Using PBEsol in Quantum ESPRESSO, we search for the pressure at which the longitudinal speed of sound of NaBr (rock salt) comes to 4.32 km/s, allowing a deviation of 0.05 km/s. Our calculations admit no settings other than 0, 2, 4 and 6 GPa.

At 4 GPa, the starting point, the calculation yields 4.06 km/s. This value is too low, and one run does not tell us which way to go, so we add a second run at 2 GPa. It gives 3.77 km/s. A straight line through the last two runs reaches the target at about 5.8 GPa. The nearest available setting is 6 GPa, and it gives 4.30 km/s. This lies within the tolerance, and the search ends after three runs.